Task: find the pressure at which the lattice parameter a of PbAs2S4 (Pnma) reaches 9.12 Å, within 0.04 Å. Calculations with PBE in VASP 6.6.1 answer this. Runs are possible only at 0, 1.5, 3 and 6 GPa.

The first run, at 6 GPa, gives 8.68 Å. Current value: too low. It is known that pressure usually shortens the lattice parameters. Accordingly, 3 GPa comes next and gives 8.94 Å. A straight line through the last two runs reaches the target near 0.9 GPa. The nearest available setting is 1.5 GPa, which gives 9.13 Å. This lies within the tolerance. Done in three runs.